Using GPAW with local orbitals at the PBE level, we search for the strain along [0001] under uniaxial stress that brings the band gap of BeHgS2 (R3m) to 0.66 eV within 0.02 eV. Before the present calculations, each structure was relaxed with PBEsol. Runs are available at 0, +1.2, +2.4 and +3.6 % and at no intermediate values.

Starting from 0 %, the result is 0.89 eV. Starting from the outermost setting produced a result that was too high. This leaves one side of the range, and +2.4 % is tried next, giving 0.65 eV. Since this matches the target of 0.66 eV within the tolerance, no further runs are needed. Exactly 0.66 eV corresponds, by interpolation, to roughly +2.30 %.